Here the goal is a volume per atom of 23.283 Å³ for AuSn (NiAs type), within 0.020 Å³, and the setting to vary is biaxial strain in the (11-20) plane. All runs use r2SCAN in the unnamed code. The available runs are at 0, +1, +2 and +3 %, and computing at any other setting was not possible.

The first run, at +3 %, gives 23.445 Å³. Here the physics helps: stretching a crystal usually gives it more volume. With the current value too high, the search moves to +2 %, giving 23.271 Å³. Close enough: the result is within tolerance, and two runs were needed in total. Exactly 23.283 Å³ would fall at about +2.07 %, interpolated between the runs.